Among 12 crystals that contain zirconium, we look for one with an elastic constant C13 of 67.26 GPa within 9.00 GPa. SevenNet-l3i5 calculations in SevenNet 0.13.0 handle one candidate after the other.

Each candidate already has a volume per atom from earlier calculations. The table collects these values.

```
candidate           volume per atom (Å³)
ZrNiP (P-62m)                      14.47
ZrGe2SnO6 (P4/mmm)                 13.59
KLaZr2O6 (P4/mmm)                  14.58
CaZrCu2Sn2 (R3m)                   21.63
ZrRu3B2 (P6/mmm)                   12.81
ZrHfWN3 (P3m1)                     11.47
ZrHfN2 (P-6m2)                     11.97
ZrMoN2 (P-3m1)                     11.41
ZrSi2Ge3 (I-4m2)                   23.49
Zr2TeS3 (R-3m)                     25.83
CaZrPd2Sn2 (R3m)                   23.73
ZrMoCN (P3m1)                      11.86
```

This trend holds for crystals that contain zirconium in earlier results: as the volume per atom gets larger, the elastic constant C13 mostly gets lower. It guides which candidate comes next. The first candidate is ZrHfN2, with an elastic constant C13 of 162.76 GPa. To bring the value down, the next candidate is ZrNiP, with a larger volume per atom of 14.47 Å³. It gives 142.58 GPa. A linear estimate through the last two results gives a volume per atom of about 23.80 Å³ for the target. CaZrPd2Sn2, at 23.73 Å³, comes closest among those left and yields 58.66 GPa. This crystal reaches the target of 67.26 GPa within the tolerance, and the search stops.